At which pressure does the volume per atom of LiBr (rock salt) reach 20.099 Å³, within 0.070 Å³? We answer this with calculations using r2SCAN in VASP. Runs can be done at 0, 0.5, 1 and 1.5 GPa, and at no other setting.

The first setting tried is 0 GPa, which gives 20.311 Å³. The next run uses 1 GPa and gives 19.685 Å³. This choice follows from two facts: the value so far is too high, and pressure lowers the volume per atom. A straight line through the last two runs reaches the target at about 0.34 GPa. The nearest available setting is 0.5 GPa, and it gives 19.965 Å³. Settings 0 GPa and 0.5 GPa bracket the target of 20.099 Å³, yet both results lie outside the tolerance, and no setting exists between them. The best available result is therefore 19.965 Å³, obtained with 0.5 GPa. Drawing a straight line between the two results gives about 0.31 GPa as the point where the target would be reached.